To find the pressure at which Cu3Ag3Sn2 (Pmm2) had a lattice parameter a of 4.5463 Å, within 0.0050 Å, a series of MACE-MPA-0 calculations was run in MACE. Only the settings 0, 2.5, 5 and 10 GPa were available for the runs.

The first run, at 0 GPa, gave 4.5908 Å. The result up to this point had been too high. As pressure usually shortens the lattice parameters, 5 GPa lay on the side that should correct this, and it gave 4.5449 Å. This was within the tolerance, and the search ended there. An interpolation between the runs placed exactly 4.5463 Å at about 4.85 GPa.